Search over share of Sn replaced by Al for Sn (diamond). Target lattice parameter a: 6.41 Å ± 0.01 Å. Method HSEsol, program unnamed. Runs are possible only at 0, 3.12, 6.25 and 12.5 %.

Run 1: 0 %, result 6.49 Å.
Starting at an end of the range gave a value that was too high. That leaves settings on one side only. The next run uses 6.25 % and gives 6.44 Å.
A straight line through the last two runs reaches the target near 10.0 %. Nearest available setting 12.5 % gives 6.41 Å.
This is within tolerance of the target, so the search ends.